## Selection by mean nearest-neighbour distance within a set of crystals that contain sulfur

Among 9 crystals that contain sulfur, the crystal with a mean nearest-neighbour distance of 2.45 Å, within 0.03 Å, was searched for by calculating candidates individually with MACE-MPA-0 in MACE 0.3.16. Below, the candidates are listed together with their previously known mean atomic mass.

\begin{tabular}{lrr}
\hline
candidate & structure & mean atomic mass (u) \\
\hline
Cd3Hg3Te5S & Pmmm & 134.09 \\
MgCu2SiS4 & P-3m1 & 38.47 \\
Sr2CaS3 & P-3m1 & 51.92 \\
Hg7Se5S2 & R3m & 133.08 \\
GaMo4S8 & F-43m & 54.62 \\
BiSbS3 & Pmc2\_1 & 85.38 \\
Mg2TiGeS6 & R3 & 36.15 \\
NaLiAl2S4 & C222\_1 & 26.52 \\
VMnCoS4 & Imma & 41.86 \\
\hline
\end{tabular}

Among crystals that contain sulfur, earlier results show that a higher mean atomic mass generally goes with a larger mean nearest-neighbour distance. This trend guided the choice of candidates.

The initial candidate was VMnCoS4, whose mean nearest-neighbour distance came out at 2.28 Å.

With the result below the target, the search moved to GaMo4S8, whose mean atomic mass is higher at 54.62 u, and obtained 2.34 Å.

Fitting a straight line to the last two results suggests a mean atomic mass of roughly 78.01 u. BiSbS3, at 85.38 u, is the closest of the candidates left and gave 2.60 Å.

The search was therefore concluded without a match. The results, taken together with the guiding rule, place the mean atomic mass of the sought crystal between 54.62 u and 85.38 u, whereas no remaining candidate lies in that interval. Of the crystals examined, GaMo4S8 came nearest, with 2.34 Å.